Target: a mean nearest-neighbour distance of 2.044 Å for NbSnO4 (Cmmm), within 0.002 Å. To get there, the pressure is changed and each run is calculated in SevenNet 0.13.0 with SevenNet-0. Runs can be done only at 0, 3, 6 and 9 GPa.

The first setting tried is 0 GPa, which gives 2.068 Å. So far the value is too high. Known from physics: pressure usually brings the atoms closer together. Next run uses 6 GPa and gives 2.043 Å. This meets the target of 2.044 Å. Search ends.